### Selection by minimum direct gap from crystals that contain germanium

The search covers 13 crystals that contain germanium. Minimum direct gap is calculated successively with AM05 in VASP 6.6.1 until a value within 0.100 eV of 0.618 eV is found.

The mean nearest-neighbour distance of each candidate is known from earlier calculations:

| candidate | mean nearest-neighbour distance (Å) |
|---|---|
| Si5Ge (Pmma) | 2.359 |
| TiPdGe (half-Heusler) | 2.546 |
| Zr2TiGeO8 (I-4) | 1.867 |
| SiGeSn2O8 (I-4) | 1.796 |
| Si2Ge (Imm2) | 2.371 |
| GeC (P3m1) | 1.987 |
| GeC (wurtzite) | 1.985 |
| GeN2 (Pa-3) | 1.631 |
| Si3GeC4 (Cm) | 1.894 |
| SiGe (P3m1) | 2.391 |
| Si2GeSnO8 (Pmmm) | 1.827 |
| BaZr2GeO6 (Pmm2) | 2.122 |
| SiGe3 (P-4m2) | 2.429 |

Earlier results for crystals that contain germanium show that those with a larger mean nearest-neighbour distance mostly have a smaller minimum direct gap. This guides the choice of candidates.

The search starts with Zr2TiGeO8, which gives 3.434 eV. Since the value is above the target, SiGe3 is chosen for its larger mean nearest-neighbour distance (2.429 Å). Result: 0.603 eV. The crystal sought has been found, after two runs.